**Searching crystals that contain silicon for a target effective hole mass**

PBE+D3(BJ) calculations in GPAW 26.7.0, one candidate at a time, are used to find which of 11 crystals that contain silicon has an effective hole mass of 1.316 mₑ to within 0.060 mₑ. Structures were relaxed beforehand with PBEsol. Known band gaps of the candidates, from earlier calculations:

\begin{tabular}{lrr}
\hline
candidate & structure & band gap (eV) \\
\hline
SiGe5N8 & F-43m & 2.02 \\
Mg2SiGeN4 & P2\_1 & 3.47 \\
SiGe2SnO8 & Immm & 1.78 \\
Si4PbC5 & P3m1 & 0.58 \\
Cd2SiGeN4 & P2\_1 & 1.41 \\
SiCO4 & C222\_1 & 6.67 \\
Si2N2O & Cmc2\_1 & 5.18 \\
SiGe5N8 & R-3m & 2.24 \\
Si6GeSnO16 & C2/m & 3.24 \\
Si3SnO8 & R3m & 3.23 \\
Mg2SiH2O5 & Imm2 & 4.48 \\
\hline
\end{tabular}

Among crystals that contain silicon, a larger band gap has mostly gone with a larger effective hole mass in earlier results. The search uses this to pick candidates. Starting with Si2N2O: 2.123 mₑ. Too high. Mg2SiH2O5, whose band gap is 4.48 eV, is smaller in band gap and gives 5.159 mₑ. The rule of thumb fails for Mg2SiH2O5: its result moved away from the target. So band gap is not the only factor. The search goes on. To bring the value down, Si4PbC5 is chosen for its smaller band gap (0.58 eV). Result: 0.619 mₑ. A linear estimate puts the target at a band gap of about 1.18 eV. Cd2SiGeN4 comes nearest with 1.41 eV and yields 1.132 mₑ. Linear estimate: target near band gap 1.71 eV. SiGe2SnO8, at 1.78 eV, is closest among those left and gives 1.359 mₑ. This crystal is the one that was looked for, and the search ends.